There are 8 crystals that contain magnesium to choose from, and the goal is a band gap of 3.6 eV within 0.2 eV. Candidates are calculated in turn with r2SCAN+D4 in the unnamed plane-wave code. Every candidate has a known mean atomic mass, shown in the following table.

| candidate | mean atomic mass (u) |
|---|---|
| MgB4 (Pnma) | 13.51 |
| MgO (CsCl type) | 20.15 |
| MgV2O6 (C2/m) | 24.69 |
| MgC2 (rutile) | 16.11 |
| MgSe (P6_3mc) | 51.64 |
| MgAl2O4 (spinel) | 20.32 |
| MgB2 (AlB2 type) | 15.31 |
| MgCl2 (R-3m) | 31.74 |

Earlier results for crystals that contain magnesium show that those with a higher mean atomic mass mostly have a larger band gap. That guides the choice of the next candidate.

The search begins with MgAl2O4, which gives 6.3 eV. That is too high, so the next pick has a lower mean atomic mass: MgB4, with 13.51 u. It gives 0.5 eV. Linearly, the last two results point to a mean atomic mass near 17.15 u. The next candidate is MgC2, whose mean atomic mass of 16.11 u is nearest, and it gives 2.9 eV. The last result lies below the target. Going to a higher mean atomic mass, the choice is MgO with 20.15 u, giving 3.6 eV. That is within the tolerance, so this crystal is the one being looked for.